In this part we want to find which of 10 crystals of space group P2_1/c has a longitudinal speed of sound of 2.7 km/s, within 0.1 km/s. The longitudinal speed of sound is calculated for one candidate at a time with SevenNet-l3i5 in SevenNet. Earlier calculations give us the mean nearest-neighbour distance of each candidate, listed in the following table.

| candidate | mean nearest-neighbour distance (Å) |
|---|---|
| HfNbO4 | 2.0805 |
| LaLuAl2O6 | 1.8692 |
| LaYAl2O6 | 1.8659 |
| Na2ZnTe2 | 2.8487 |
| LuScAl2O6 | 1.8525 |
| TaNbO4 | 2.0322 |
| YNbO4 | 2.0387 |
| CoAuSe4 | 2.4290 |
| Ca2TaBiO6 | 2.1220 |
| CoAgSb4 | 2.5816 |

To pick candidates, we used a trend from earlier results for crystals of space group P2_1/c. There, a larger mean nearest-neighbour distance mostly comes with a lower longitudinal speed of sound.

For HfNbO4, our first candidate, we get a longitudinal speed of sound of 6.5 km/s.

The result is too high. Na2ZnTe2, with a mean nearest-neighbour distance of 2.8487 Å, is a candidate with a larger mean nearest-neighbour distance, and it gives 2.7 km/s.

So this is the crystal we were looking for.